**Thickness of a film with (0001) faces required for a target band gap in SiO2 (P3_221)**

Target: a band gap of 3.76 eV for SiO2 (P3_221), within 0.01 eV. Parameter: thickness of a film with (0001) faces. Method: PBE in Quantum ESPRESSO. Permitted settings for the runs: 7.4, 11, 14.7 and 18.4 Å.

A first calculation at 11 Å yields 3.68 eV. The value lies below the target. To fix the direction, a further run at 7.4 Å is made. It gives 3.54 eV. Reversing the direction, a run at 14.7 Å gives 3.73 eV. The last step went in the right direction but not far enough, so the next run is at 18.4 Å. It gives 3.77 eV. This is within the tolerance, and the search ends.

For reference, the runs are tabulated below in the order in which they were carried out.

\begin{tabular}{lr}
\hline
thickness (Å) & band gap (eV) \\
\hline
11 & 3.68 \\
7.4 & 3.54 \\
14.7 & 3.73 \\
18.4 & 3.77 \\
\hline
\end{tabular}